Calculations with PBEsol in the unnamed plane-wave code are used to find the pressure that brings the mean nearest-neighbour distance of ErGa3 (Cu3Au type) to 2.80 Å, within 0.01 Å. Calculations can be done at 0, 5, 10 and 15 GPa and at no other setting.

The first run, at 0 GPa, gives 2.94 Å. It is known that pressure usually brings the atoms closer together. With the current value too high, the search continues at 5 GPa, which yields 2.88 Å. A straight line through the two latest results crosses the target near 11.7 GPa. The closest available setting is 10 GPa, and it yields 2.84 Å. The last two runs, joined by a straight line, point to about 15.0 GPa. At 15 GPa, the nearest setting available, the result is 2.80 Å. This agrees with 2.80 Å to within the tolerance, and the search is complete.